The search covers 11 crystals of four elements for a shear modulus of 17 GPa, within 4 GPa. Each candidate is run separately with PBEsol in VASP.

Earlier calculations already provide the volumes per atom of the candidates, shown here:

| candidate | structure | volume per atom (Å³) |
|---|---|---|
| GaCuSeS | Pmm2 | 19.83 |
| HfTiPb2O6 | Fm-3m | 12.91 |
| Mg3CdSeS3 | P3m1 | 23.94 |
| LaYP2O8 | I-4m2 | 12.75 |
| Na4Mg3ZnAs4 | I-42m | 21.98 |
| K2AgAuO4 | P-1 | 15.52 |
| Ga2InCu3O6 | C2/m | 11.80 |
| SrCaTi2O6 | Fm-3m | 11.60 |
| MgPbTeSe | R3m | 26.92 |
| MgZn3Te2Se2 | P3m1 | 26.22 |
| ZrHfTi2N4 | Pmmm | 10.58 |

Since a larger volume per atom has mostly meant a lower shear modulus for crystals of four elements in earlier results, the next candidate is picked by its volume per atom.

1. The first candidate, Ga2InCu3O6, gives 52 GPa.
2. The result is too high. Next comes K2AgAuO4, whose volume per atom is larger (15.52 Å³). It gives 25 GPa.
3. To come down, the next choice is Na4Mg3ZnAs4, whose volume per atom of 21.98 Å³ is larger. It gives 22 GPa.
4. This is too high. The next candidate should have a larger volume per atom. MgZn3Te2Se2, at 26.22 Å³, gives 20 GPa.

The result meets the target of 17 GPa, which ends the search with this crystal.